The question considered here is which pressure brings the density of Sc2AlInO6 (R3) to 5.087 g/cm³, to within 0.008 g/cm³. It is answered by calculations in the unnamed code with PBEsol. Runs were possible at 0, 2, 4 and 6 GPa only, and the discussion below is confined to these settings.

At 0 GPa, the initial calculation yields a value of 4.934 g/cm³. At 4 GPa, the calculation gives 5.036 g/cm³. This setting was selected because the preceding value was too low and because pressure raises the density. The straight line defined by the last two results crosses the target at roughly 6.0 GPa. The run at 6 GPa, the nearest setting, gives 5.085 g/cm³. As this value is within the tolerance of the target, the search is concluded, having required three runs in total.